The question addressed here is which of 11 single layers reaches a minimum direct gap of 5.6 eV, allowing a deviation of 0.2 eV. Candidates were calculated singly with HSE06+D3 in VASP.

Earlier calculations provide the mean nearest-neighbour distance for every candidate, as given in the following table.

| candidate | mean nearest-neighbour distance (Å) |
|---|---|
| Ga2Se5 | 2.418 |
| MgCl2 | 2.501 |
| ZrHf4S10 | 2.536 |
| Sn4TeS7 | 2.590 |
| InSbS | 2.615 |
| In2TeSe | 2.739 |
| Mo4Se7S | 2.465 |
| ZrS3 | 2.322 |
| HfW2O8 | 1.788 |
| Hf2TiSe4S2 | 2.547 |
| SiS2 | 2.290 |

Within single layers, the mean nearest-neighbour distance and the minimum direct gap have mostly moved in opposite directions in earlier results, those with a larger mean nearest-neighbour distance having a smaller minimum direct gap. The next candidate is chosen accordingly. The value obtained for ZrHf4S10, the starting candidate, is 2.1 eV. The value lies below the target. SiS2, whose mean nearest-neighbour distance is smaller at 2.290 Å, is therefore calculated next and gives 3.0 eV. As the result falls short of the target, the search moves to a smaller mean nearest-neighbour distance. The next candidate, HfW2O8 (1.788 Å), yields 5.5 eV. This is the crystal that was looked for, and the search concludes after three runs.